At what pressure does the bulk modulus of BeSe (zinc blende) come to 124.6 GPa, within 2.0 GPa? Calculations with PBEsol in Quantum ESPRESSO will settle this. The calculations are limited to a fixed set of settings, namely 0, 4, 8 and 12 GPa, and no values in between are available.

We begin at 0 GPa and obtain 80.1 GPa. The first run used a setting at one end of the available range, and its value came out too low. Only settings on one side remain, so the next run uses 4 GPa. It gives 95.2 GPa. From a linear estimate based on the last two runs, the target should lie near 11.8 GPa. The run at 12 GPa, as close as the settings allow, gives 124.1 GPa. With this the target of 124.6 GPa is reached within the tolerance, and the search ends after three runs.

Set out in sequence, the runs just described are as follows.

```
pressure (GPa)  bulk modulus (GPa)
0                             80.1
4                             95.2
12                           124.1
```